MACE-MPA-0 calculations in MACE 0.3.16, done one candidate at a time, are used to find which of 10 crystals of space group Pm-3m that contain oxygen has a maximum zone-centre phonon frequency without LO shift within 8.0 cm⁻¹ of 366.9 cm⁻¹. The table below gives the bulk modulus for each candidate, taken from earlier calculations.

```
candidate  bulk modulus (GPa)
SrEu3O4                 88.00
Y3InO                   70.73
Ca3GaO                  53.19
Ba3GeO                  41.12
Ba3ZnO                  26.53
SnPb3O                  64.25
La3MgO                  52.46
Ba3GaO                  30.83
Hf4O                   141.77
Sr3GaO                  36.73
```

We can use a trend from earlier results for crystals of space group Pm-3m that contain oxygen: those with a higher bulk modulus mostly show a higher maximum zone-centre phonon frequency without LO shift.

1. The search begins with SrEu3O4, for which the maximum zone-centre phonon frequency without LO shift is 283.0 cm⁻¹.
2. Because the last result is too low, the next choice is Hf4O, a crystal with a higher bulk modulus (141.77 GPa). It gives 366.6 cm⁻¹.

The result is within the tolerance, so this is the crystal we were looking for.